The aim is to find the biaxial strain in the (001) plane at which the density of Sr2TiSnO6 (I4/m) reaches 5.72 g/cm³, to within 0.02 g/cm³. Calculations with PBE in GPAW 26.7.0 are used for this. Only the following settings can be calculated: -2.4, -1.2, 0, +1.2 and +2.4 %.

At 0 %, the first result is 5.62 g/cm³.

The value so far is too low. Since stretching a crystal usually lowers its density, the next setting is -2.4 %, which gives 5.79 g/cm³.

A linear estimate from the last two runs puts the target near -1.4 %. The closest setting available, -1.2 %, gives 5.71 g/cm³.

That is close enough to 5.72 g/cm³, and the search finishes here.